**Share of N replaced by Sb needed to reach a target lattice parameter c in GaIn3N4 (Pm)**

Using PET-OMat-S in UPET, we determine at which share of N replaced by Sb the lattice parameter c of GaIn3N4 (Pm) comes to 7.204 Å, within 0.100 Å. The runs were limited to 0, 50, 75 and 100 %, and any answer has to be chosen from among these settings.

At 75 %, the starting point, the result is 7.638 Å. Too high so far. A second point is needed to see the direction, and the run at 50 % gives 7.170 Å. The value is within the tolerance, which completes the search after two runs.